Of 14 crystals that contain arsenic, one is sought whose effective electron mass is 1.223 mₑ, within 0.010 mₑ. Runs use WC in SIESTA, one candidate after another.

Values of band gap for the candidates come from earlier calculations and are given below.

```
candidate,structure,band gap (eV)
In6AsP5,C222,0.372
Al5Sb2As2P,Cm,0.816
KMg3ZnAsO3,Amm2,0.993
Na4HgAs2,R-3m,0.538
Ag3AsO3,R3c,1.906
MgSiAs2,I-42d,1.236
Al5Sb3AsP,Cm,0.782
Ca6Sb2AsN,Fm-3m,0.584
Zn2AsI,R3m,0.321
BAs,wurtzite,1.253
Al6SbAs5,Cm,1.042
Al5Sb4As,R3m,0.439
GaAlAs2,Cm,1.052
In5AsP4,I-4m2,0.410
```

Earlier results for crystals that contain arsenic show that those with a larger band gap mostly have a larger effective electron mass. This guides the choice here, though the rule is drawn from crystals that contain arsenic only.

Al5Sb3AsP is calculated first and gives 0.369 mₑ. Below the target, so the search moves to a larger band gap. Ag3AsO3, with 1.906 eV, gives 1.225 mₑ. This is the crystal that was looked for, so the search ends here.